Our question is simple to state: what share of Al replaced by In brings the density of Al2O3 (R-3c) to 6.06 g/cm³, to within 0.20 g/cm³? Calculations with MACE-MPA-0 in MACE 0.3.16 will tell us. Runs are available at 0, 25, 50, 75 and 100 % and at no other settings.

Starting at 25 %, the calculation returns 4.99 g/cm³. The value is below the target, but a single run does not show the direction. A second run at 0 % gives 3.88 g/cm³. From a linear estimate through the last two runs we get about 49 %, so we run at the nearest available setting, 50 %. It gives 5.97 g/cm³. This is within the tolerance of the target, so the search ends here after three runs.